Task: find the share of S replaced by Se that gives ZnS (zinc blende) a band gap of 2.03 eV, within 0.04 eV. The answer comes from LDA calculations done in CP2K 2026.2. Runs can only be done at 0, 25, 50, 75 and 100 %.

A first run at 25 % gives 1.76 eV. The value is too low. With only one run the direction is unknown, so the next run is at 75 %. It gives 1.37 eV. That step moved away from the target. So the next run goes the other way, to 0 %. It gives 2.06 eV. This is within the tolerance. The search is complete. If one interpolates between the runs, exactly 2.03 eV falls at about 2.5 %.